Target effective electron mass within a set of crystals that contain germanium

Among 10 crystals that contain germanium, one is sought whose effective electron mass equals 0.43 mₑ to within 0.04 mₑ. Calculations with PBE in CP2K 2026.2 are made for a single candidate at a time. Prior to these calculations, all structures had been relaxed using PBEsol. The candidates and their band gap, as obtained in earlier calculations, are tabulated below.

```
candidate	band gap (eV)
Si2Ge3Sn (Imm2)	0.319
SiGe2Sn3N8 (Pm)	1.168
ZrHfGe2O8 (I-4)	4.037
SiGe3O8 (Immm)	2.256
Si2GeSn3N8 (C2)	1.117
ZnCdGeSnO6 (R3)	1.479
TiSiGeSnO8 (Imm2)	1.798
HfSi2Ge4SnO16 (C2/m)	2.033
NbGe2SbO6 (Amm2)	1.687
ZrGeO3 (Pnma)	2.136
```

The choice is guided by earlier results for crystals that contain germanium, in which a larger band gap usually accompanies a larger effective electron mass.

The first candidate is TiSiGeSnO8, whose effective electron mass comes out at 1.35 mₑ.

This is too high, so a crystal with a smaller band gap comes next: Si2Ge3Sn, whose band gap is 0.319 eV. It gives 0.26 mₑ.

Since the result is below the target, Si2GeSn3N8 is chosen next for its larger band gap of 1.117 eV. Its result is 0.22 mₑ.

Contrary to expectation, Si2GeSn3N8 takes the value further from the target, which shows that the band gap does not determine everything. The search goes on. With the value below the target, a candidate with a larger band gap is needed, and ZnCdGeSnO6 (1.479 eV) gives 0.18 mₑ.

With ZnCdGeSnO6 the value drifted away from the target instead of approaching it. This indicates that the band gap is not the whole story, and the search continues. Since the result is below the target, NbGe2SbO6 is chosen next for its larger band gap of 1.687 eV. Its result is 0.45 mₑ.

That matches the target of 0.43 mₑ to within tolerance, so this crystal is the one sought, found after five runs.